# Which of the crystals that contain arsenic comes closest to a target density?

Among 13 crystals that contain arsenic, one with a density of 3.28 g/cm³, within 0.10 g/cm³, is to be found. Candidates are calculated one by one with PBEsol in VASP. The table below lists the candidates with their mean atomic mass, which is already known.

```
candidate     structure  mean atomic mass (u)
Na4Mg3ZnAs4       I-42m                    44
Cu2AsF            P-4m2                    55
Al6As3P2N          P3m1                    39
Ga4AsP3            R-3m                    56
Ga3Sb2AsN2           Cm                    69
Nb2AsP3              Cm                    59
Al5B2As5P2          R3m                    42
AlGaIn2B2As6         Cm                    66
Al5AsP2N2           R3m                    30
GaIn2BAs4            Pm                    76
KCrAs2O7             C2                    32
Al2InAsP4          P3m1                    46
Al4AsN3             R3m                    28
```

For crystals that contain arsenic, earlier results suggest that the density tends to be higher when the mean atomic mass is higher. We let this guide the search. A calculation for Ga4AsP3 comes first and yields 5.44 g/cm³. The result is above the target. The next candidate should have a lower mean atomic mass, so we take KCrAs2O7 (32 u) and obtain 3.01 g/cm³. The linear estimate from the last two results is a mean atomic mass of about 35 u. We take Al6As3P2N, whose mean atomic mass of 39 u is nearest, and obtain 3.23 g/cm³. This is the crystal we were looking for, so the search ends after three runs.